### A target maximum gap near the Fermi level among zinc-doped crystals

Which of 15 zinc-doped crystals has a maximum gap near the Fermi level of 1.525 eV, within 0.070 eV? We calculate maximum gap near the Fermi level for one candidate at a time, at the PBEsol level with VASP. For each candidate, the change in volume per atom from earlier calculations is shown below.

```
candidate    crystal structure                                                                 defect  change in volume (%)
GaN                     Cmc2_1  Zn-doped, −1.2% biaxial strain in the (11-20) plane, cell of 32 atoms                   0.2
Au3AsS3                    R3c                                             Zn-doped, cell of 28 atoms                  −1.6
ScGaCu2O4                P-3m1                                             Zn-doped, cell of 32 atoms                   0.7
GaIn2P3                   P3m1                                             Zn-doped, cell of 24 atoms                  −2.5
NaAgH2O2              P2_12_12                                             Zn-doped, cell of 36 atoms                  −3.6
Al3Ga2InP6                  Pm                                             Zn-doped, cell of 24 atoms                  −0.3
Ga4In2As5P                Pmm2                                             Zn-doped, cell of 24 atoms                  −0.4
Cd4Se3S                    R3m                                             Zn-doped, cell of 32 atoms                  −1.4
GaAlSb2                    R3m                                             Zn-doped, cell of 28 atoms                  −0.6
Sc3InN4                   R-3m                                             Zn-doped, cell of 32 atoms                  −1.2
Mg2Cd4TeSe5               P3m1                                             Zn-doped, cell of 48 atoms                  −0.6
LiInO2                I4_1/amd                                             Zn-doped, cell of 32 atoms                   1.4
Ga6As5P                   P3m1                                             Zn-doped, cell of 36 atoms                  −0.3
AlInB4N6                    Cm                                             Zn-doped, cell of 36 atoms                   3.7
Al2Ga3As2P3                R3m                                             Zn-doped, cell of 30 atoms                  −0.3
```

Among zinc-doped crystals, a larger change in volume per atom has mostly gone with a larger maximum gap near the Fermi level in earlier results. The choice of candidates follows this trend.

1. We begin with Zn-doped Al2Ga3As2P3, obtaining 0.877 eV.
2. Since the value is too low, Zn-doped LiInO2 is tried next, having a larger change in volume per atom of 1.4 %. It yields 1.529 eV.

Matching the target of 1.525 eV, this crystal is the one sought, found after two runs.